Here the pressure serves as the setting to be tuned. The goal is a lattice parameter c of 7.9412 Å for TlGe2AsN4 (I-4), within 0.0500 Å, as calculated with LDA in SIESTA. The search is restricted to 0, 2, 4 and 8 GPa, since runs are possible at these settings alone.

Starting at 8 GPa, the calculation returns 6.9097 Å. It is known that pressure usually shortens the lattice parameters. With the current value too low, this fixes the side on which the next setting lies. The run at 2 GPa gave 7.7269 Å.

The last two runs suggest, by a linear estimate, a setting of about 0.4 GPa. The closest available one is 0 GPa. It gives 7.9405 Å. This result lies within the tolerance, so the search ends here.